### Reaching a target mean nearest-neighbour distance in AlB2N3 (Imm2) by varying the thickness of a film with (100) faces

The task is to find the thickness of a film with (100) faces that brings the mean nearest-neighbour distance of AlB2N3 (Imm2) to 1.5868 Å, within 0.0020 Å. Each run is a PBE calculation in VASP 6.6.1. Only the settings 4.1, 5.5, 6.8 and 8.2 Å are open to us.

At 5.5 Å, the first run yields 1.5568 Å. We are below the target. To learn the direction, a second run is needed. At 8.2 Å it gives 1.5856 Å. This falls within the tolerance. No further runs are needed.